For Hf3Ni2Si3 (Cmcm), we look for the biaxial strain in the (010) plane giving a mean nearest-neighbour distance of 2.425 Å, accepting results within 0.001 Å. The calculations use PBEsol in VASP 6.6.1. Calculations can be carried out only at -0.8, 0, +0.8 and +1.6 %, so any answer is restricted to these settings.

A first calculation at 0 % returns 2.433 Å. At this point the result is too high. It is known that stretching a crystal usually moves its atoms apart, so the search moves to -0.8 %, obtaining 2.425 Å. The result is close enough to 2.425 Å, and the search stops here after two runs.